The task was to find the biaxial strain in the (001) plane that brought the strain normal to the plane of Al8Si3C3 (Cm) to −0.84 %, within 0.10 %. Each run was a PBE calculation done in VASP. We restricted ourselves to -2, -1, +1 and +2 %, because no calculations could be carried out at any other setting.

As a starting point we chose +2 %. The result was −1.18 %. At this point the value was too low. We knew that a crystal that is stretched in a plane usually gets thinner across it, so we chose +1 % as the next setting, on the side that this pointed to. It gave −0.62 %. The search finished with no match. Between the neighbouring settings +1 % and +2 % the result passed through the target of −0.84 %, but neither run came within the tolerance. The closer of the two was +1 %, which gave −0.62 %. A straight line through both results reached the target at about +1.4 %.